## Transverse strain of FeCo3 (Pmmm) as a function of strain along [010] under uniaxial stress

For FeCo3 (Pmmm), we look for the strain along [010] under uniaxial stress that brings the transverse strain to 0.858 %, to within 0.080 %, using PBEsol calculations in VASP. For this, the options are -2, -1, +1 and +2 %, with nothing outside that list.

At +1 %, the first result is -0.378 %.

So far the result is too low, and a crystal that is stretched in one direction usually shrinks across it. That points to -2 %, and the run there gives 0.831 %. That is within tolerance of the target, so the search stops here after two runs.